## Which pressure gives the lattice parameter a we want for SrHfAl2O6 (P4/mmm)

We want the pressure at which SrHfAl2O6 (P4/mmm) has a lattice parameter a of 3.7003 Å, to within 0.0020 Å. To find it we run PBE in VASP at several settings. Runs are possible only at 0, 1.5, 3 and 6 GPa.

At 0 GPa the result is 3.7086 Å. The current result is too high. It helps to recall that pressure usually shortens the lattice parameters. Following that, we moved to 3 GPa, with a result of 3.6908 Å. A linear estimate from the last two runs points to about 1.4 GPa. We run at the closest available setting, 1.5 GPa, and get 3.6996 Å. The result lies within the tolerance, and we stop the search at this point.